**Finding a crystal with a wanted elastic constant C12 among crystals that contain carbon**

This search goes through 9 crystals that contain carbon looking for an elastic constant C12 of 50.51 GPa within 4.00 GPa. The elastic constant C12 of each candidate comes from a separate PET-OMat-S calculation in UPET 0.3.1. For reference, the candidates and their formation energies from earlier calculations are:

```
candidate          formation energy (eV/atom)
KAgMo2C2 (P-6m2)                        0.466
MgSb2C2 (P-3m1)                         0.617
Si4GeC5 (R3m)                          −0.127
Zr3CN (R3m)                            −1.146
LaZn3C2 (P6/mmm)                        0.653
Hf3Nb3CN5 (P3m1)                       −1.298
Zr2Nb4C3 (P-3m1)                       −0.533
Ti4AlCN4 (R3m)                         −1.404
Zr4AlInC2 (P-6m2)                      −0.723
```

For crystals that contain carbon, earlier calculations suggest that as formation energy rises, elastic constant C12 tends to fall. The choice of the next candidate follows this trend.

1. We start with Zr3CN, which gives 86.88 GPa.
2. We need to come down, so we try Zr2Nb4C3, whose formation energy of −0.533 eV/atom is higher. The calculation gives 101.20 GPa.
3. The result for Zr2Nb4C3 moved away from the target, against the rule of thumb, so formation energy is clearly not the only thing that matters. We need to come down, so we try MgSb2C2, whose formation energy of 0.617 eV/atom is higher. The calculation gives 52.57 GPa.

This is the crystal we were looking for, and the search ends here.